## Finding the share of Sn replaced by Ti that gives GeSn3O8 (C2/m) its wanted volume per atom

We ask at which share of Sn replaced by Ti the volume per atom of GeSn3O8 (C2/m) reaches 11.013 Å³, within 0.070 Å³, and answer this with calculations using PBEsol in VASP. We restrict the runs to 0, 33.3, 66.7 and 100 %, and no intermediate settings are computed.

The first run, at 66.7 %, gives 10.592 Å³. We need a second point to find the direction, as the result is too low. At 100 %, the calculation yields 10.138 Å³.

Drawing a straight line through the two latest results puts the target near 36 %. At 33.3 %, the closest setting on offer, the result is 11.028 Å³. This is within the tolerance of the target value, so the search ends.